Using PBE in CP2K, we look for the biaxial strain in the (001) plane that brings the mean nearest-neighbour distance of Ti4Nb4C5 (Cm) to 2.153 Å, within 0.001 Å. Only the settings 0, +1.2, +2.4 and +3.6 % are available for runs.

The search begins with a run at 0 %, giving 2.138 Å. The value so far is too low. Since stretching a crystal usually moves its atoms apart, the next run moves to +2.4 %, which gives 2.148 Å. A straight line through the last two runs reaches the target at about +3.6 %. The nearest available setting is +3.6 %, which gives 2.153 Å. The result lies within the tolerance, which ends the search after three runs.

For reference, all runs are set out here in chronological order.

| strain (%) | mean nearest-neighbour distance (Å) |
|---|---|
| 0 | 2.138 |
| 2.4 | 2.148 |
| 3.6 | 2.153 |